Matching a target band gap within crystals that contain gallium

Which of 15 crystals that contain gallium has a band gap of 0.763 eV, within 0.060 eV? I calculate the band gap one candidate at a time with WC in SIESTA.

Earlier calculations supply the following volumes per atom for the candidates.

```
candidate,structure,volume per atom (Å³)
GaAl3N4,P-43m,10.79
AlGaIn2P4,Pm,23.12
TiGa,P4/mmm,15.29
ScGaN2,R-3m,10.43
Ga2AsP,Cm,21.81
Ga3BSb4,R3m,26.33
Al2GaSb2N,P3m1,22.63
Ga3As2P,Imm2,22.19
Ga5InN6,Cm,12.21
AlGa7Ag4,Amm2,19.23
Sc2AlGaN4,Cm,10.22
GaSb2AsP2,Imm2,26.38
GaAlAs2,Pmc2_1,23.24
Al2Ga3Sb3P2,Cm,25.38
Ga2SbP,P3m1,24.66
```

Among crystals that contain gallium, a larger volume per atom has mostly gone with a smaller band gap in earlier results. This guides which candidate I try next.

My first run is for Ga3BSb4. The band gap is 0.000 eV.

The result is below the target. Next is Ga2AsP, whose volume per atom is smaller at 21.81 Å³. It gives 0.909 eV.

A straight line through the last two results puts the target at a volume per atom of about 22.54 Å³. Of those left, Al2GaSb2N comes nearest (22.63 Å³), and it gives 0.000 eV.

Too low. I pick Ga3As2P, with a smaller volume per atom of 22.19 Å³, and get 0.796 eV.

This crystal fits the requirement. Search complete.